# Finding the biaxial strain in the (10-10) plane that gives Ti (P6/mmm) a target maximum zone-centre phonon frequency without LO shift

Here we search for the biaxial strain in the (10-10) plane that brings the maximum zone-centre phonon frequency without LO shift of Ti (P6/mmm) to 230.72 cm⁻¹ within 0.70 cm⁻¹, using r2SCAN in the unnamed code. The available settings are 0, +1, +2 and +3 %, and no others can be used for a run.

The starting run at 0 % comes out at 234.90 cm⁻¹. The first run used a setting at one end of the range, and its value came out too high. That leaves only settings on one side, so the next run uses +1 %, which gives 230.33 cm⁻¹.

Since this lies within the tolerance, we stop here. If we interpolate between the runs, the value of exactly 230.72 cm⁻¹ falls at about +0.91 %.